## Dependence of the in-plane stress of TaNbVCN2 (Amm2) on the biaxial strain in the (010) plane

This section describes how I searched for the biaxial strain in the (010) plane at which the in-plane stress of TaNbVCN2 (Amm2) equals 15.20 GPa within 2.00 GPa, with calculations at the PBEsol level in VASP 6.6.1. Only -3, -1.5, +1.5 and +3 % can be used as settings.

A first run at +1.5 % results in 8.38 GPa. I found the value to be too low. As more stretching needs more tensile stress, the next setting to try was +3 %, and it gave 15.82 GPa. That is close enough to the target of 15.20 GPa, and no further runs were needed.